Screening crystals of two elements for a chosen value of the mean nearest-neighbour distance

Which of 9 crystals of two elements has a mean nearest-neighbour distance of 2.658 Å, within 0.030 Å, is settled here by calculating the candidates one after another with PBEsol in CP2K. Each candidate's mean atomic mass is known in advance, as the following table shows.

| candidate | mean atomic mass (u) |
|---|---|
| Lu2O3 (C2/m) | 80 |
| BSb (zinc blende) | 66 |
| V3Mo (Fm-3m) | 62 |
| Ni3Sn (P6_3/mmc) | 74 |
| LuHf (WC type) | 177 |
| La3Rh2 (R-3) | 125 |
| IrW (P4/nmm) | 188 |
| Ta3Si5 (Pmmm) | 85 |
| AgMo3 (P2/m) | 99 |

Earlier results for crystals of two elements show that those with a higher mean atomic mass mostly have a larger mean nearest-neighbour distance. This guides the choice among the candidates.

A first calculation for LuHf yields 3.183 Å. The result is too high, so the next candidate should have a lower mean atomic mass: Ta3Si5, at 85 u, which gives 2.551 Å. Linear estimation from the last two results gives a mean atomic mass of about 101 u. Of the remaining crystals, AgMo3, at 99 u, lies nearest, and it yields 2.647 Å. Here the tolerance is met, and this crystal is the one that was looked for.